# Search among films with (10-10) faces for a chosen surface energy

Which of 9 films with (10-10) faces has a surface energy of 2.55 J/m², within 0.08 J/m²? The surface energy is calculated for one candidate at a time with EAM in LAMMPS.

Earlier calculations give the mean nearest-neighbour distance of each candidate. They are listed below.

| candidate | crystal structure | film | mean nearest-neighbour distance (Å) |
|---|---|---|---|
| Ru(10-10) | hcp | 4.6 Å | 2.65 |
| MgAl(10-10) | R-3m | 9.6 Å | 2.80 |
| NiPt(10-10) | R-3m | 4.6 Å | 2.47 |
| AgAu(10-10) | R-3m | 4.2 Å | 2.73 |
| NiCu2Ag(10-10) | P-3m1 | 6.9 Å | 2.53 |
| Fe3Co3NiPd2(10-10) | P31m | 15.4 Å | 2.50 |
| Ag(10-10) | P6_3/mmc | 5.1 Å | 2.83 |
| WMo2(10-10) | CdI2 type | 7.6 Å | 2.67 |
| Ti(10-10) | hcp | 5.1 Å | 2.87 |

The choice is guided by earlier results for films with (10-10) faces. In these, a larger mean nearest-neighbour distance mostly comes with a lower surface energy.

The first run is for AgAu(10-10). Its surface energy is 1.10 J/m².

This is too low. A crystal with a smaller mean nearest-neighbour distance is next: Fe3Co3NiPd2(10-10), with 2.50 Å. It gives 1.90 J/m².

Below the target. The search turns to NiPt(10-10), whose mean nearest-neighbour distance is 2.47 Å, a smaller value. Its result is 2.54 J/m².

The search ends with this crystal, after three runs. Its result is within the tolerance.